This search looks for the share of S replaced by Se that gives PbS (rock salt) a Young's modulus of 61.30 GPa, with a tolerance of 0.40 GPa. All runs use MACE-MPA-0 in MACE. Runs are available only at 0, 25, 50, 75 and 100 %.

The first run, at 100 %, gives 56.55 GPa. Run one, at the end of the available range, fell short of the target. This left settings on a single side only. The next choice was 50 %, with a result of 58.90 GPa. The change was in the right direction but too small. Going further, to 25 %, gives 61.40 GPa. This meets the target of 61.30 GPa within the tolerance, and the search stops after three runs. The runs, interpolated, put exactly 61.30 GPa at about 26.0 %.